Which of 15 elemental crystals has a bulk modulus of 47.7 GPa (tolerance 10.0 GPa)? Candidates are evaluated sequentially with WC in GPAW 26.7.0.

For each candidate, the mean nearest-neighbour distance is available from earlier calculations and is given in the table below.

```
candidate  structure  mean nearest-neighbour distance (Å)
Hf               fcc                                3.133
Ir               fcc                                2.714
Na               bcc                                3.633
Ni               fcc                                2.455
Zr               fcc                                3.159
Nb               bcc                                2.834
Li               bcc                                2.996
Sn           diamond                                2.827
Si           diamond                                2.355
Ge           diamond                                2.463
Rh               fcc                                2.687
Mo               bcc                                2.714
Sc               fcc                                3.218
Ti               fcc                                2.866
Co               fcc                                2.461
```

For elemental crystals, a lower bulk modulus is mostly found together with a larger mean nearest-neighbour distance, according to earlier results. Candidates are chosen accordingly. The first candidate, Ti, gives a bulk modulus of 116.9 GPa. This is above the target, so the next candidate has a larger mean nearest-neighbour distance: Hf, with a mean nearest-neighbour distance of 3.133 Å. It gives 109.7 GPa. The next candidate, Zr, has a larger mean nearest-neighbour distance of 3.159 Å, chosen because the last result was too high. Its result is 96.1 GPa. Since the result is too high, the next candidate has a larger mean nearest-neighbour distance. Sc, with 3.218 Å, gives 54.2 GPa. This is the crystal that was sought, and the search ends.